Finding the biaxial strain in the (010) plane that gives In4AsP3 (Cm) a target density

This section searches for the biaxial strain in the (010) plane at which In4AsP3 (Cm) has a density of 4.96 g/cm³, within 0.01 g/cm³. The runs use PET-OMAD-S in UPET. The data set covers -1, -0.5, 0, +0.5 and +1 % and no intermediate settings.

The search opens with a run at 0 %, which gives 4.99 g/cm³. So far the result is too high, and stretching a crystal usually lowers its density. This points to +0.5 % as the next setting. It gives 4.96 g/cm³. This is within the tolerance, so the search ends here.